### Finding the biaxial strain in the (11-20) plane that gives Ga2O3 (R-3c) the wanted minimum direct gap

Task: find the biaxial strain in the (11-20) plane at which the minimum direct gap of Ga2O3 (R-3c) reaches 2.590 eV, within 0.007 eV. We answer this with AM05 calculations in SIESTA. Structure relaxation was a separate step. It used another method, PBE. You can run the calculation at -1.5, -1, -0.5 and 0 %, but at no other setting.

The search starts at 0 %, with a result of 2.454 eV.

The first setting was at the edge of the range. Its result is too low. The remaining settings all lie on one side of it. Next comes -0.5 %, which gives 2.505 eV.

A straight line through the last two points crosses the target near -1.33 %. The closest setting we can run is -1.5 %. It gives 2.587 eV.

This is within the tolerance, so the search ends.

Here are all the runs, listed in the order in which they were done.

| strain (%) | minimum direct gap (eV) |
|---|---|
| 0 | 2.454 |
| -0.5 | 2.505 |
| -1.5 | 2.587 |